Among 11 crystals that contain antimony, one with a minimum direct gap of 2.700 eV, within 0.100 eV, is to be found. Candidates are calculated one by one with r2SCAN+rVV10 in the unnamed code. For each candidate, the volume per atom is available from earlier calculations, as listed here.

```
candidate           volume per atom (Å³)
BaSrCa2Sb2O (I4mm)                  28.8
SnSb2Te2Se2 (R3m)                   29.9
Al4SbAsP2 (R3m)                     23.0
Sb2Se3 (Pnma)                       27.8
ScPb2SbO6 (P4/mmm)                  13.3
Sb2TeSe2 (R-3m)                     28.9
GeBiSbTe4 (R-3m)                    31.8
BiSbSe3 (R3m)                       28.1
Ge2Sb4Te7Se (Cm)                    30.5
SbO2 (C2/c)                         12.7
ZnSb (Pbca)                         24.0
```

Among crystals that contain antimony, a larger volume per atom mostly goes with a smaller minimum direct gap, according to earlier results. This helps us choose the next candidate.

The first candidate is Sb2Se3, and its minimum direct gap comes out as 1.122 eV. We are below the target, so we move to ScPb2SbO6, with a smaller volume per atom of 13.3 Å³. Its result is 2.743 eV. This is the crystal we were looking for, so the search ends after two runs.